Among 10 crystals that contain iridium, one with a Fermi velocity of 3.36 ×10⁵ m/s, within 0.10 ×10⁵ m/s, is sought. Calculations with PBEsol in FLEUR are run one candidate at a time. The crystal structures were relaxed beforehand with another method, PBE. The following table lists the candidates with their mean atomic mass, known beforehand.

| candidate | mean atomic mass (u) |
|---|---|
| Co2IrRu (C2/m) | 103 |
| TaIr3 (Cu3Au type) | 189 |
| PtIrSi (half-Heusler) | 138 |
| AlPtIr (P3m1) | 138 |
| IrW (Pmma) | 188 |
| Co2RhIr (R-3m) | 103 |
| CoIrRu (Imm2) | 117 |
| HfIr3 (Cu3Au type) | 189 |
| NbIr3 (Cu3Au type) | 167 |
| Co3Ir (Pmm2) | 92 |

We choose candidates using a trend in earlier results for crystals that contain iridium. In these, the Fermi velocity is mostly higher when the mean atomic mass is higher.

The search begins with IrW. Its Fermi velocity is 5.40 ×10⁵ m/s.

The value exceeds the target. AlPtIr, whose mean atomic mass is lower at 138 u, is calculated next. It gives 6.98 ×10⁵ m/s.

The result for AlPtIr moved away from the target, against the rule of thumb. So the mean atomic mass is not all that counts. The search goes on. Since the value is too high, we move to a lower mean atomic mass. The candidate is Co3Ir (92 u), which gives 2.71 ×10⁵ m/s.

This is under the target. Next is Co2IrRu, with a higher mean atomic mass of 103 u. The result is 3.31 ×10⁵ m/s.

The value fits the target within the tolerance. The search ends after four runs.